# Finding the biaxial strain in the (11-20) plane that gives Mg2ZnCdO4 (P3m1) the wanted density

Here's a search for the biaxial strain in the (11-20) plane at which Mg2ZnCdO4 (P3m1) has a density of 4.403 g/cm³ (tolerance 0.009 g/cm³). All runs are PET-OMat-S, done in UPET. Only -2, -1, 0, +1 and +2 % are available as settings for the runs, so intermediate values can't be checked directly.

The first setting tried is 0 %, which gives 4.500 g/cm³. As the value is too high and stretching a crystal usually lowers its density, the search shifts to +1 %. That run gave 4.456 g/cm³.

Drawing a straight line through the last two results puts the target at roughly +2.2 %. The closest available setting, +2 %, gives 4.407 g/cm³. That's within the tolerance, so the search is done.

The table below gathers every run from the steps above, in chronological order.

| strain (%) | density (g/cm³) |
|---|---|
| 0 | 4.500 |
| 1 | 4.456 |
| 2 | 4.407 |